We calculate the electron affinity of 11 films with (010) faces that contain selenium with PBEsol in SIESTA, one candidate at a time, until one comes within 0.060 eV of 3.569 eV. For reference, the candidates and their band gaps from earlier calculations are:

```json
[
  {"candidate": "GaAgSeS(010)", "crystal structure": "Cc", "film": "4.1 Å", "band gap (eV)": 2.5},
  {"candidate": "Mg3Se2S(010)", "crystal structure": "Cmc2_1", "film": "3.6 Å", "band gap (eV)": 3.4},
  {"candidate": "PdSeS(010)", "crystal structure": "P2_1/c", "film": "5.8 Å", "band gap (eV)": 0.5},
  {"candidate": "ZrHfSeO3(010)", "crystal structure": "–", "film": "10 Å, Se at the surface", "band gap (eV)": 1.9},
  {"candidate": "Cu2GeSe3(010)", "crystal structure": "Cc", "film": "11.7 Å", "band gap (eV)": 0.2},
  {"candidate": "SiSnSeO3(010)", "crystal structure": "–", "film": "9 Å, Se at the surface", "band gap (eV)": 0.7},
  {"candidate": "Ga2Se3(010)", "crystal structure": "Cc", "film": "5.8 Å", "band gap (eV)": 1.4},
  {"candidate": "TaSeN(010)", "crystal structure": "P2_1/c", "film": "5.7 Å", "band gap (eV)": 0.5},
  {"candidate": "HfPt2TeSe5(010)", "crystal structure": "Cm", "film": "3.8 Å", "band gap (eV)": 0.5},
  {"candidate": "Mg2ZnHgSe4(010)", "crystal structure": "Cm", "film": "6.3 Å", "band gap (eV)": 2.2},
  {"candidate": "SiSe2O6(010)", "crystal structure": "P2_1/c", "film": "6.5 Å", "band gap (eV)": 2.3}
]
```

Earlier results for films with (010) faces that contain selenium show that those with a larger band gap mostly have a smaller electron affinity. This guides which candidate to try next.

Our first calculation is for HfPt2TeSe5(010), with a result of 4.850 eV.

Too high, so we pick a candidate with a larger band gap. Mg2ZnHgSe4(010) has 2.2 eV and gives 3.576 eV.

Since the value is within the tolerance, this is the crystal the search was meant to find.